A search is made among 9 sheets that contain lead for a minimum direct gap of 2.441 eV, within 0.100 eV. One candidate at a time is calculated, with PBE+D3(BJ) in VASP 6.6.1. Earlier calculations give the following values of mean nearest-neighbour distance for the candidates.

\begin{tabular}{lrr}
\hline
candidate & form & mean nearest-neighbour distance (Å) \\
\hline
Sn3PbO4 & 3 layers & 2.2420 \\
SiPbCS & 2 layers & 2.0326 \\
SnPbO2 & 3 layers & 2.2790 \\
PbI2 & 2 layers & 3.2420 \\
PbIBr & single layer & 3.1212 \\
HgPbTeSe & single layer & 2.8106 \\
MgPb3I8 & single layer & 3.1079 \\
CdPb3O4 & 2 layers & 2.3077 \\
MgPbO2 & 2 layers & 2.0977 \\
\hline
\end{tabular}

Among sheets that contain lead, a larger mean nearest-neighbour distance has mostly gone with a larger minimum direct gap in earlier results. The choice is guided by this.

For SnPbO2, taken first, the minimum direct gap is 1.690 eV.

The result is too low, so a crystal with a larger mean nearest-neighbour distance is taken next: HgPbTeSe, with 2.8106 Å. It gives 0.357 eV.

Contrary to the rule of thumb, the value for HgPbTeSe lies further from the target. Evidently more than the mean nearest-neighbour distance matters. The search proceeds. Since the last value falls short of the target, a candidate with a larger mean nearest-neighbour distance is chosen. PbI2 (3.2420 Å) gives 2.482 eV.

The crystal sought has been found.